### Picking one of the crystals that contain iron by its shear modulus

The goal is a shear modulus of 95 GPa, within 3 GPa. The candidates are 9 crystals that contain iron. We calculate them one after the other with PET-OMat-S, using UPET 0.3.1.

We already know the formation energy of every candidate from earlier calculations:

| candidate | structure | formation energy (eV/atom) |
|---|---|---|
| CrFeB8 | P2/m | -0.2362 |
| Fe3SiSn | R3m | -0.0544 |
| MnFeCo | Cmme | 0.0557 |
| FeNi9 | P-6m2 | 0.0150 |
| Fe2CoNiB4 | Pmc2_1 | -0.3375 |
| Mn4Fe3Co4Ni4Cu | I4mm | -0.0206 |
| FePd2Pt | Pmmm | -0.0993 |
| Fe6CoNi2Pd2Pt | Cm | -0.0561 |
| Mn2Fe5Co | Amm2 | 0.0499 |

Which candidate comes next? For crystals that contain iron, earlier results help. A higher formation energy there mostly means a lower shear modulus.

First we calculate Mn4Fe3Co4Ni4Cu. Its shear modulus is 59 GPa. The result is too low. Next comes a crystal with a lower formation energy. We take FePd2Pt (-0.0993 eV/atom) and get 80 GPa. The value is below the target. So the next crystal should have a lower formation energy. CrFeB8 has -0.2362 eV/atom, and it gives 213 GPa. The search ends here without a match. From the results so far and the search rule, the wanted crystal should have a formation energy between -0.2362 eV/atom and -0.0993 eV/atom. No untried candidate lies in that range. The closest result was for FePd2Pt, with 80 GPa.